Screening films with (100) faces for a chosen ionisation energy

Out of 12 films with (100) faces, we want the one with an ionisation energy of 4.312 eV, within 0.100 eV. Candidates are calculated in turn with PBEsol, using the unnamed code.

The table shows the band gap of every candidate, taken from earlier calculations.

```
candidate,crystal structure,film,band gap (eV)
CdSO4(100),Pmn2_1,16.3 Å,2.97
Zn5Se2S3(100),C2,8.6 Å,1.50
AlGaAg2As2I2(100),C2,9.2 Å,0.60
Si3Sn(100),C2/m,"13.2 Å, H-capped",0.79
GeSn4Te5(100),I4,14.7 Å,0.44
MgZn4O5(100),I-4,10.8 Å,1.14
Mg2SbN3(100),Cmc2_1,5.1 Å,1.30
Mg2SiSnN4(100),I-4,4.7 Å,0.88
ZnAlNO(100),Pca2_1,5.5 Å,2.12
SiGeN2O(100),P2_1,4.8 Å,2.75
AlCu2BS4(100),I-4,10.1 Å,0.63
Cu2SiTe3(100),Imm2,4.2 Å,0.64
```

The choice follows a trend seen for films with (100) faces. Earlier results show that a larger band gap mostly comes with a higher ionisation energy.

Starting with Si3Sn(100), we get 4.637 eV. Too high. We move to a smaller band gap and take AlGaAg2As2I2(100), with 0.60 eV, which gives 4.878 eV. AlGaAg2As2I2(100) went the wrong way despite its band gap. So band gap alone does not decide it, and the search goes on. Since that is too high, we choose GeSn4Te5(100), with a smaller band gap of 0.44 eV, and obtain 4.324 eV. That is close enough to 4.312 eV. This crystal is the answer, and the search took three runs.